# Looking among crystals that contain aluminium for one with the wanted band gap

Using PBE in the unnamed code, the band gap of 11 crystals that contain aluminium is calculated one at a time until one comes to 0.9 eV, within 0.2 eV.

The table below lists the mean nearest-neighbour distance for each candidate, taken from earlier calculations.

| candidate | structure | mean nearest-neighbour distance (Å) |
|---|---|---|
| AlGa4In3P8 | Pm | 2.414 |
| Al3InSb2P2 | Cm | 2.491 |
| YScAl2O6 | I-42m | 1.953 |
| LaSc2AlO6 | R3 | 2.032 |
| Al2CoPt | P4/mmm | 2.546 |
| Zr3TiZnAl3 | Pm | 2.884 |
| AlBAs2 | R3m | 2.196 |
| GaAlP2 | P3m1 | 2.382 |
| Al2O3 | R3m | 1.883 |
| Na6ZnAlSn | C2/m | 2.970 |
| AlMo | Cmmm | 2.693 |

In earlier results for crystals that contain aluminium, the ones with a larger mean nearest-neighbour distance were mostly the ones whose band gap was smaller, and that guided the order of the search.

Starting with LaSc2AlO6, the result was 4.2 eV. The result lies above the target. The next candidate was AlMo, with a larger mean nearest-neighbour distance of 2.693 Å, and it gave 0.0 eV. From the two latest results, a straight line suggests a mean nearest-neighbour distance of roughly 2.551 Å. Among the remaining candidates, Al2CoPt is closest with 2.546 Å. Its result was 0.0 eV. That is too low, so the next candidate has a smaller mean nearest-neighbour distance: GaAlP2, with 2.382 Å. It gave 1.5 eV. A straight line through the last two results puts the target at a mean nearest-neighbour distance of about 2.448 Å. Of the candidates left, AlGa4In3P8 comes nearest, at 2.414 Å, and it gave 1.0 eV. Since that is close enough to 0.9 eV, this crystal is the one the search was meant to find, and the search ends after five runs.